Locating a wanted mean nearest-neighbour distance among crystals that contain sodium

We look for the crystal among 12 crystals that contain sodium whose mean nearest-neighbour distance is 3.433 Å, within 0.070 Å, and calculate the mean nearest-neighbour distance of one candidate at a time with SevenNet-0+D3(BJ) in SevenNet. The table below lists the mean atomic mass of each candidate, which is already known.

| candidate | mean atomic mass (u) |
|---|---|
| CsNaH2O2 (Pm) | 32 |
| Rb3KNa4Te4 (P-43m) | 75 |
| Na2SO4 (Fddd) | 20 |
| NaLaSn2O6 (Fm-3m) | 50 |
| Na2TaNbO6 (Amm2) | 42 |
| NaLaS2 (I4_1/amd) | 57 |
| NaNbO3 (R3c) | 33 |
| NaGaO2 (Pna2_1) | 31 |
| NaSr3BiO6 (R-3c) | 54 |
| NaSbO3 (R-3) | 39 |
| RbNaTe (half-Heusler) | 79 |
| NaLaS2 (R-3m) | 57 |

The choice follows a trend from earlier results for crystals that contain sodium: those with a higher mean atomic mass mostly have a larger mean nearest-neighbour distance.

1. A calculation for NaLaSn2O6, the first candidate, yields 2.192 Å.
2. Too low, so we pick a crystal with a higher mean atomic mass. The choice is RbNaTe, at 79 u, which gives 3.429 Å.

This crystal fits the target of 3.433 Å, and the search concludes after two runs in total.